This section describes a search among 16 crystals that contain silicon for one whose effective hole mass equals 2.333 mₑ, within 0.100 mₑ. Each candidate is calculated individually with RPBE in SIESTA. Prior to these calculations, all structures were relaxed with PBEsol. Values of the band gap from earlier calculations are available for each candidate and are shown in the table below.

```
candidate   structure  band gap (eV)
Zr2HfSiO8        Pmmm          1.614
Sc2ZnSiO6       P-6m2          0.817
SnSiO4         C222_1          3.143
SnSiO4       I4_1/amd          2.167
Si3GeO8            C2          4.847
Zr3Si2GeN8         Pm          1.746
Si2Ge3Sn        I-4m2          0.359
Si9Ge5            R3m          0.457
CdCu2SiSe4        I-4          0.773
TiNi4SiO8       F-43m          1.039
Al4SiO8          C2/m          4.721
Si4PbC5          P3m1          0.505
HfSiO4       I4_1/amd          5.409
SiC               R3m          1.904
Si11Ge             Cm          0.510
Si4GeSnO12         C2          3.853
```

For crystals that contain silicon, previous results indicate that the effective hole mass is mostly larger where the band gap is larger. The next candidate is chosen on this basis.

The search begins with TiNi4SiO8. Its effective hole mass is calculated to be 1.604 mₑ.

Being below the target, this result points to a crystal with a larger band gap. SiC, whose band gap is 1.904 eV, gives 0.642 mₑ.

Contrary to expectation, the result for SiC is further from the target. The band gap alone does not account for the behaviour, and the search continues. Being below the target, this result points to a crystal with a larger band gap. Si4GeSnO12, whose band gap is 3.853 eV, gives 3.617 mₑ.

A straight line through the last two results places the target at a band gap of about 3.012 eV. Of the remaining candidates, SnSiO4 (C222_1) comes closest, at 3.143 eV, and gives 3.528 mₑ.

The target has been exceeded, which calls for a smaller band gap. The next candidate is SnSiO4 (I4_1/amd), with 2.167 eV, and the result is 2.328 mₑ.

This crystal meets the criterion, and no further candidates need to be examined.